# Strain along [110] under uniaxial stress as a control on the minimum direct gap of ZrO2 (P4_2/nmc)

The aim here is to find the strain along [110] under uniaxial stress at which ZrO2 (P4_2/nmc) attains a minimum direct gap of 4.05 eV, to within 0.01 eV. The minimum direct gap is computed with PBE in CP2K. The structures used here had previously been relaxed with PBEsol. No settings other than 0, +1, +2 and +3 % were considered in the runs.

Starting at +3 %, the result is 3.95 eV.

A value that is too low at the very end of the range leaves only one direction open. The search accordingly moves to +2 %, where the result is 4.05 eV. That result is close enough to the target, so no further runs are needed. In total the search took two runs.